# Selecting crystals that contain tungsten by their formation energy

We sought the crystal among 10 crystals that contain tungsten whose formation energy is -0.531 eV/atom, within 0.020 eV/atom. The formation energy was calculated for one candidate at a time with rev-vdW-DF2 in VASP. For each candidate, the volume per atom has been calculated previously. The values are collected below.

| candidate | structure | volume per atom (Å³) |
|---|---|---|
| ZrW2O8 | P-3m1 | 16.3 |
| W4Te7Se | P3m1 | 24.8 |
| WPbSeS3 | P3m1 | 21.8 |
| NbW3Se8 | P-6m2 | 20.9 |
| W2Sn2Te7Se | Pm | 28.9 |
| PdWSe4 | P2/m | 21.2 |
| W2Te3Se | Pm | 24.9 |
| TaWSe4 | P2/m | 21.1 |
| W2MoSi6 | C222 | 13.5 |
| TiWTe2S2 | P3m1 | 22.0 |

For crystals that contain tungsten, earlier results indicate that the formation energy is mostly higher where the volume per atom is larger. The choice of candidates follows this trend. The first candidate was PdWSe4, with a formation energy of -0.205 eV/atom. With the result above the target, we turned to NbW3Se8, whose volume per atom of 20.9 Å³ is smaller. It yielded -0.622 eV/atom. To raise the result, the next candidate needed a larger volume per atom. TaWSe4, with 21.1 Å³, gave -0.543 eV/atom. It is therefore the crystal that was looked for. The search required three runs.